The task is to find the shear strain between [11-20] and [1-100] at which BN (P6_3/mmc) has a band gap of 4.061 eV. A result within 0.010 eV counts. We use rev-vdW-DF2 in VASP. The answer must come from the settings we can actually run. Those are 0, +2.25, +4.5 and +6.75 %, and only those.

Run one, at 0 %, gives 4.135 eV.

The first run sat at the edge of the available settings. Its result was too high, so every remaining candidate lies on one side. We try +4.5 % and get 3.972 eV.

Fit a straight line to the last two points. The target falls at roughly +2.0 %. So we run at +2.25 %, the nearest setting. We get 4.061 eV.

That is within the tolerance, so the search ends.